The question is simple to state: what share of Ni replaced by Cu gives Co3Ni5 (P2/m) a Debye temperature of 471 K, to within 6 K? Calculations with SevenNet-l3i5 in SevenNet 0.13.0 provide the answer. The settings at which I am able to carry out runs are 0, 20, 60, 80 and 100 %.

At 100 % the calculation gives 381 K. At the extreme setting I started from, the result was too low. With just one direction left open, 60 % is next, and it gives 425 K. A straight line through the last two runs reaches the target at about 18 %. The nearest setting available is 20 %, which gives 471 K. With this I have reached 471 K within the tolerance, after three runs in all.

The table below lists all the runs I have just described, in the order in which I made them.

| share replaced (%) | elastic Debye temperature (K) |
|---|---|
| 100 | 381 |
| 60 | 425 |
| 20 | 471 |